Target for LaInAg2 (Heusler): a volume per atom of 24.178 Å³, within 0.020 Å³. I change the biaxial strain in the (110) plane and calculate each setting with MACE-MPA-0 in MACE. My runs have to be done at one of 0, +0.75, +1.5 and +2.25 %.

I started at 0 % and got 24.018 Å³.

Result is too low. From physics, stretching a crystal usually gives it more volume. Next I ran +1.5 %, and it gave 24.324 Å³.

The last two runs, joined by a straight line, point to about +0.78 %. The closest I can take is +0.75 %, which gives 24.167 Å³.

That matches 24.178 Å³ within tolerance. Done.

For the record, these are all the runs in the order they were made.

| strain (%) | volume per atom (Å³) |
|---|---|
| 0 | 24.018 |
| 1.5 | 24.324 |
| 0.75 | 24.167 |